Which of 13 crystals of space group R3m has a minimum direct gap of 2.848 eV, within 0.100 eV? Candidates are calculated one at a time with RPBE in SIESTA 5.4.2. Geometries were relaxed with PBEsol in a preceding step. The mean atomic mass of each candidate is already known:

```
candidate    mean atomic mass (u)
Zn3AlInO6                   39.45
AlGa2In2N5                  46.61
AlGa2In2P5                  55.09
Al2Ga2InSb5                 91.70
SiC                         20.05
AlGa6As4P3                  59.85
GeTe                       100.11
Si9Ge5                      43.99
Mg3AlInO6                   28.25
MgCd3Hg3Te7                132.61
MgGaInO4                    38.98
MgCd3Se3S                   78.81
Al2SbAs                     62.66
```

Among crystals of space group R3m, earlier results show that a higher mean atomic mass mostly goes with a smaller minimum direct gap. This guides the choice of candidates.

1. The search starts with Si9Ge5, whose minimum direct gap comes out as 0.983 eV.
2. Since the value is too low, the next candidate is SiC, whose mean atomic mass is lower (20.05 u). Result: 3.007 eV.
3. The linear estimate from the last two results is a mean atomic mass of about 21.93 u. The closest candidate left is Mg3AlInO6, at 28.25 u, which gives 2.911 eV.

This crystal is the one sought, and the search ends.